We want the band gap of BiSb3Te6 (single layer) at 0.620 eV, within 0.008 eV. Calculations with PBEsol+D3(BJ) in VASP tell us which biaxial strain in its plane achieves this. The structures come from an earlier relaxation with PBEsol. Here the calculation accepts only a few settings, namely 0, +0.5, +1 and +1.5 %.

At 0 %, our first run yields 0.716 eV. Our first choice is the setting at one end of the range, and the result is too high. Only one side is left to search. We continue with +1 %, which gives 0.616 eV. With this value inside the tolerance, the search is complete after two runs.